The task is to find which of 10 films that contain aluminium has an electron affinity of 3.449 eV, within 0.050 eV. For this, the electron affinity of one candidate after another is calculated with PBE, using SIESTA 5.4.2. The structures were not relaxed in these calculations. They had already been relaxed with PBEsol. From earlier calculations, the band gap is already available for every candidate. These values are shown below.

| candidate | crystal structure | film | band gap (eV) |
|---|---|---|---|
| AlGaInAs3(11-20) | P3m1 | 4.1 Å | 1.762 |
| GaAlSb2(11-20) | R3m | 13.0 Å | 0.625 |
| ScAl2Ga3N6(10-10) | P31m | 14.5 Å | 2.413 |
| AlSb(110) | zinc blende | 15.2 Å | 0.530 |
| Al6SeC3S2(10-10) | P31m | 10.4 Å | 1.546 |
| Al2Ga4BiSbP4(11-20) | – | 8 Å, Bi at the surface | 0.874 |
| Al3In2As4P(010) | Imm2 | 8.2 Å | 1.009 |
| Al2Ga3As2P3(100) | Imm2 | 7.8 Å | 1.140 |
| AlHO2(001) | Pa-3 | 4.8 Å | 4.443 |
| YAlInN3(11-20) | P3m1 | 8.1 Å | 0.863 |

From earlier results it is known that, for films that contain aluminium, the electron affinity is mostly smaller when the band gap is larger. This rule, which is limited to films that contain aluminium, is followed here.

1. The first candidate is AlHO2(001), for which an electron affinity of 2.394 eV is obtained.
2. A smaller band gap should bring the value up, so ScAl2Ga3N6(10-10) is chosen, with 2.413 eV. Its result is 3.443 eV.

This result lies within the tolerance, and the search among the crystals is stopped here after two runs.